### Crystals of space group I4/mmm that contain oxygen: search for a set density

Among 17 crystals of space group I4/mmm that contain oxygen, a crystal with a density of 5.1 g/cm³, within 0.2 g/cm³, was sought. Candidates were calculated one after another with PBE in Quantum ESPRESSO.

The candidates and their known values of mean atomic mass were as follows.

```
candidate,mean atomic mass (u)
SrCaCr2O4,36.96
Ba2Tl2CuO6,76.63
Sr4P2O,61.20
Ba2HfO4,73.88
BaO2,56.44
Sr2RuO4,48.62
SiPb2O4,72.35
Ba2CuSb2O6,61.61
Ba2TiO4,55.22
Y4Sb2O,87.88
Ba3Zr2O7,58.87
NaCuO,34.18
Ba3Ru2O7,60.51
Ba4Sb2O,115.55
Sr2CrO4,41.60
Ba2ZrO4,61.41
Sr3Hf2O7,60.99
```

In earlier results for crystals of space group I4/mmm that contain oxygen, those with a higher mean atomic mass had mostly shown a higher density. The candidates were selected on this basis.

The first candidate was Ba3Ru2O7, with a density of 6.8 g/cm³. Since the value was above the target, the search moved to a lower mean atomic mass with SrCaCr2O4, at 36.96 u, which gave 4.7 g/cm³. Following a straight line through the two latest results, the target lay at a mean atomic mass of about 41.45 u. Sr2CrO4, at 41.60 u, was the nearest of those left and gave 5.3 g/cm³. This was the crystal that had been looked for, and the search ended.